We look for the biaxial strain in the (110) plane that brings the band gap of KZnF3 (cubic perovskite) to 4.79 eV (tolerance 0.01 eV), using r2SCAN in Quantum ESPRESSO. These calculations use structures relaxed earlier with PBEsol. Runs are possible only at -1.2, 0, +1.2 and +2.4 %.

At 0 %, the first result is 4.86 eV. This exceeds the target, but one result cannot say which way to move. A second run at +1.2 % gives 4.79 eV. The value falls within the tolerance. No further run is needed.